Identification of a crystal with a specified electron affinity among films with (11-20) faces that contain oxygen

The aim is to identify which of 12 films with (11-20) faces that contain oxygen has an electron affinity of 3.23 eV within 0.08 eV. Candidates are calculated one after another with PBEsol in VASP.

Values of band gap from earlier calculations are given for each candidate in the following table.

```
candidate            crystal structure                    film  band gap (eV)
Mg2ZnCdO4(11-20)                  R-3m                   6.1 Å          0.641
ScInO3(11-20)                     P3m1                   6.7 Å          1.995
AlGaO3(11-20)                      R-3                   4.9 Å          2.124
CaSb2O6(11-20)                   P-31m                  10.5 Å          1.803
HfTeO(11-20)                      P3m1                   8.8 Å          1.078
BaNiO3(11-20)                   P6_3mc                   5.6 Å          0.850
MgSiO3(11-20)                      R3c                   4.8 Å          3.331
GaAgO2(11-20)                     R-3m                   7.5 Å          0.721
La2SO2(11-20)                    P-3m1                   4.0 Å          2.844
KSbO3(11-20)                       R-3                   8.1 Å          2.234
AlBiO3(11-20)                      R3c                  10.7 Å          2.164
Zn5Cd3Hg2O10(11-20)                  –  8 Å, Hg at the surface          1.048
```

Among films with (11-20) faces that contain oxygen, earlier results show that the electron affinity is mostly smaller where the band gap is larger. The candidates are chosen with this in mind.

The calculation of GaAgO2(11-20) is carried out first and gives 4.52 eV. This result is above the target, so a crystal with a larger band gap is taken next: CaSb2O6(11-20), whose band gap is 1.803 eV. It gives 5.40 eV. Contrary to expectation, CaSb2O6(11-20) gives a value further from the target. This indicates that the band gap is not all that counts, and further candidates are considered. A larger band gap is sought in the next candidate because the last result lies above the target. This leads to MgSiO3(11-20), with 3.331 eV, which gives 2.96 eV. From the last two results, a linear estimate points to a band gap of roughly 3.162 eV. Among those left, La2SO2(11-20) is closest with 2.844 eV. It returns 1.76 eV. The calculation of La2SO2(11-20) does not follow the rule of thumb, as the result moved away from the target. Other factors besides the band gap are thus involved, and the search continues. A smaller band gap is sought in the next candidate because the last result lies below the target. This leads to ScInO3(11-20), with 1.995 eV, which gives 3.26 eV. The search ends here, since this crystal reaches the target of 3.23 eV within the tolerance after five runs.